How the biaxial strain in the (001) plane sets the strain normal to the plane of CoCuRu2 (Pmmm)

We look for the biaxial strain in the (001) plane that brings the strain normal to the plane of CoCuRu2 (Pmmm) to -1.4 %, with a tolerance of 0.3 %. The calculations use MACE-MPA-0 as implemented in MACE. Runs are only possible at the following settings: -3, -1.5, +1.5 and +3 %.

The search begins at -1.5 %, with a result of 1.8 %.

It is well established that a crystal that is stretched in a plane usually gets thinner across it. With the current value too high, the sensible next choice is +3 %, and it yields -2.7 %.

A straight line through the last two runs reaches the target at about +1.7 %. The nearest available setting is +1.5 %, which gives -1.5 %.

This is close enough to the target of -1.4 %, within the tolerance, and the search ends after three runs.